**Tuning the band gap of LiBr (wurtzite) by thickness of a film with (10-10) faces**

Here we look for the thickness of a film with (10-10) faces at which the band gap of LiBr (wurtzite) equals 5.66 eV, within 0.02 eV, based on r2SCAN+rVV10 calculations in VASP. The structures used here come from an earlier relaxation with PBEsol. Runs are available only at the following settings: 3.6, 7.2, 10.7 and 14.3 Å.

At 7.2 Å, the starting point, the result is 5.78 eV.

The value is above the target, and a single run cannot tell the direction. A second run at 10.7 Å gives 5.66 eV. The result lies within the tolerance, and the search is finished.